We ask at which biaxial strain in the (0001) plane the mean nearest-neighbour distance of Ge2Sb2Te5 (P-3m1) reaches 3.003 Å, within 0.003 Å. rev-vdW-DF2 calculations in VASP 6.6.1 answer this. Calculations are available only at 0, +1.5, +3 and +4.5 %.

A first run at +1.5 % yields 3.019 Å. Because stretching a crystal usually moves its atoms apart, a result that is too high points to 0 %. That setting gives 3.002 Å. The result lies within the tolerance. The search ends after two runs. Interpolated, the setting for exactly 3.003 Å is about +0.09 %.